Worked example: which strain along [110] under uniaxial stress yields the wanted volume per atom for Pt3Bi2Se2 (I2_13)

The task is to find the strain along [110] under uniaxial stress that brings the volume per atom of Pt3Bi2Se2 (I2_13) to 23.295 Å³, within 0.007 Å³. Each run is a calculation with PBE in VASP. Runs are possible only at the settings -2, -1, 0, +1 and +2 %.

We begin at 0 %. The result is 23.328 Å³.

The value so far is too high. We know that stretching a crystal usually gives it more volume. This tells us which side to search. The next setting is -1 %, and it gives 23.293 Å³.

The tolerance is met. The search took two runs.